# Worked solution: matching the Fermi velocity of TiAl2Cu (Imm2) by choice of strain along [010] under uniaxial stress

The task is to find the strain along [010] under uniaxial stress that brings the Fermi velocity of TiAl2Cu (Imm2) to 3.45 ×10⁵ m/s within 0.01 ×10⁵ m/s. I use PBEsol in VASP for each run. Runs are only possible at 0, +1.5, +3 and +4.5 %.

At 0 % I obtain 3.39 ×10⁵ m/s. Starting from the extreme setting gave a value that is too low, so I move inward to +1.5 %. The result is 3.45 ×10⁵ m/s. Answer: +1.5 %. The value there, 3.45 ×10⁵ m/s, meets the target after two runs.